Adjusting biaxial strain in the (0001) plane to reach a specified minimum direct gap in WMoTe3Se (P3m1)

For WMoTe3Se (P3m1), the biaxial strain in the (0001) plane is varied until the minimum direct gap comes to 0.70 eV, within 0.01 eV. The calculations use rev-vdW-DF2 in VASP. The choice of setting is restricted to -2.4, -1.6, -0.8 and 0 %.

Starting at -1.6 % gives 0.86 eV. Too high. To find the direction, a second run follows at -2.4 %, giving 0.94 eV.

A linear estimate from the last two runs puts the target near 0.00 %. The next run is at 0 %, the closest setting available, and gives 0.70 eV. That meets the target of 0.70 eV. Search complete.